## Selecting from crystals of space group I-4m2 by minimum direct gap

This section looks for a crystal among 10 crystals of space group I-4m2 whose minimum direct gap is 1.754 eV, within 0.100 eV. Candidates are calculated one after another with PBEsol in the unnamed plane-wave code. Listed below is the volume per atom of the candidates, as found in earlier calculations.

| candidate | volume per atom (Å³) |
|---|---|
| ScNbO4 | 13.0 |
| LaNb2AgO7 | 14.4 |
| AlGa4Sb5 | 28.7 |
| YSc2InN4 | 12.3 |
| Al2In3P5 | 23.3 |
| ZrHfSi2Se8 | 24.2 |
| Al2In3As5 | 25.9 |
| Al2In3Sb5 | 32.3 |
| LuTaSi2O8 | 10.8 |
| Li2MgZrO4 | 9.9 |

For crystals of space group I-4m2, earlier results suggest that the minimum direct gap is mostly smaller where the volume per atom is larger. Candidates are chosen with this in mind. First in line is LaNb2AgO7, with a minimum direct gap of 0.887 eV. With the result too low, Li2MgZrO4 follows, having a smaller volume per atom of 9.9 Å³. It gives 3.276 eV. A linear estimate from the last two results gives a volume per atom of about 12.8 Å³. With 13.0 Å³, ScNbO4 is the closest of the remaining crystals, and it yields 2.339 eV. After three runs, the search ends without a match. Judging from the computed results and the search rule, the volume per atom of the wanted crystal is expected to lie between 13.0 Å³ and 14.4 Å³. No remaining candidate has a volume per atom in that interval. The closest result was that of ScNbO4, with 2.339 eV.